An elastic constant C11 of 18.3 GPa, within 2.0 GPa, is wanted from one of 10 crystals that contain silver. Calculations with PBEsol in the unnamed code test the candidates one after another. Earlier calculations give the formation energy of each candidate:

\begin{tabular}{lrr}
\hline
candidate & structure & formation energy (eV/atom) \\
\hline
NiAgIr2 & P4/mmm & 0.423 \\
AlAgHg2Se4 & I-42m & -0.385 \\
BeAg2SnSe4 & I-4 & -0.344 \\
Cs5AgTe3 & P-62m & -0.810 \\
AgPd2Sn & P-6m2 & -0.161 \\
GaInAg2 & P4/mmm & 0.015 \\
AlAgHg2Te4 & I-42m & -0.219 \\
Mg2AlAgS4 & I-42m & -1.103 \\
AlNi2AgTe4 & I-42m & -0.106 \\
CuAgSn2 & P-3m1 & -0.036 \\
\hline
\end{tabular}

Earlier results on crystals that contain silver show formation energy and elastic constant C11 rising together in most cases. So a higher formation energy points to a higher elastic constant C11.

The first calculation, for CuAgSn2, gives an elastic constant C11 of 115.4 GPa. Since the value is too high, the next candidate has a lower formation energy. That is AlAgHg2Se4, with -0.385 eV/atom. Its result is 70.4 GPa. Assuming a straight line through the last two results, the target lies at a formation energy of about -0.789 eV/atom. We pick Cs5AgTe3, whose formation energy of -0.810 eV/atom is closest, and get 18.3 GPa. So this crystal is the one. The search took three runs.